Which of 14 crystals that contain hafnium reaches a band gap of 0.78 eV, within 0.03 eV? We answer this with LDA in VASP, calculating one candidate at a time. The calculations start from structures already relaxed with r2SCAN+D3(BJ). Each candidate comes with a known mean atomic mass, listed below.

| candidate | structure | mean atomic mass (u) |
|---|---|---|
| ZrHfTa2Se8 | P2/m | 105.3 |
| HfTiS4 | P2/m | 59.1 |
| ZrHf2TiS8 | P2/m | 62.7 |
| ZrHfTe2Se2 | P2/m | 113.8 |
| Hf4TiSnS12 | P-1 | 70.3 |
| Zr2Hf3S10 | C2/m | 69.2 |
| HfSn3S8 | P-3m1 | 65.9 |
| HfTiO6 | Pm | 40.3 |
| HfTiTe6 | Pm | 124.0 |
| ZrHf2SeS5 | P3m1 | 76.4 |
| ZrHf3Se3S5 | Pm | 85.3 |
| HfSn3S8 | P-4m2 | 65.9 |
| Hf2SnS6 | C2/m | 74.2 |
| HfSnTe2Se2 | Pm | 118.4 |

In earlier results, crystals that contain hafnium whose mean atomic mass is higher mostly show a band gap that is smaller. The choice of candidates relies on this.

For ZrHfTe2Se2, the first candidate, the calculation yields 0.00 eV. Too low, so we choose ZrHf2SeS5, whose mean atomic mass is lower at 76.4 u. Its result is 0.41 eV. The last two results, joined by a straight line, point to a mean atomic mass of about 42.6 u. Of the candidates left, HfTiO6 lies closest with 40.3 u. It gives 2.05 eV. A straight line through the last two results puts the target at a mean atomic mass of about 68.3 u. Among the remaining candidates, Zr2Hf3S10 comes nearest (69.2 u), and it gives 0.79 eV. With this result inside the tolerance, the search is complete.